**Finding the biaxial strain in the (0001) plane that gives Hf5C4N (R-3m) a target density**

Calculations with MACE-MPA-0 in MACE 0.3.16 are used to find out at which biaxial strain in the (0001) plane the density of Hf5C4N (R-3m) equals 12.592 g/cm³, to within 0.030 g/cm³. No run can be made at settings other than 0, +1.2, +2.4 and +3.6 %.

The first run, at 0 %, gives 12.815 g/cm³.

Because stretching a crystal usually lowers its density, and the value so far is too high, the workflow moves to +2.4 %. This run gives 12.383 g/cm³.

A linear estimate from the last two results places the target near +1.2 %. The next run is therefore at +1.2 %, the closest setting available, and it gives 12.598 g/cm³.

This result is within the tolerance, so the search ends here.